The aim is an entropy at 298 K of 24.1 J/(K·mol of atoms) (tolerance 0.1 J/(K·mol of atoms)) for TiRu (CsCl type), to be reached by adjusting the share of Ti replaced by Si. All runs are carried out with Quantum ESPRESSO 7.5 at the PBEsol level. Calculations are available only at the settings 0, 25, 50, 75 and 100 %.

The initial run is carried out at 100 % and gives 23.3 J/(K·mol of atoms). The first run was made at an extreme of the available settings, and the value obtained was too low. Only the settings on one side therefore remain, and 75 % is taken next. It gives 23.8 J/(K·mol of atoms). The last two runs, joined by a straight line, put the target at roughly 60 %. The run is made at 50 %, the nearest available setting, and gives 24.1 J/(K·mol of atoms). The tolerance is met, and no further runs are needed. In all, three runs were made.